Which share of Zn replaced by In gives the wanted lattice parameter c for Zn2BeS3 (P3m1)

The task is to find the share of Zn replaced by In at which the lattice parameter c of Zn2BeS3 (P3m1) reaches 9.062 Å, within 0.030 Å. Calculations with r2SCAN in VASP answer it. Settings are fixed in advance. They are 0, 5.56, 12.5 and 25 %, and runs are possible at these only.

At 12.5 %, the first calculation gives 9.308 Å. The value is too high. With only one run, the right direction is unclear. The second run, at 5.56 %, gives 9.177 Å. Right direction, too small a step. The search continues at 0 %. It gives 9.077 Å. This lies within the tolerance. The search took three runs.

This table repeats each run described above. The rows keep the original order.

| share replaced (%) | c (Å) |
|---|---|
| 12.5 | 9.308 |
| 5.56 | 9.177 |
| 0 | 9.077 |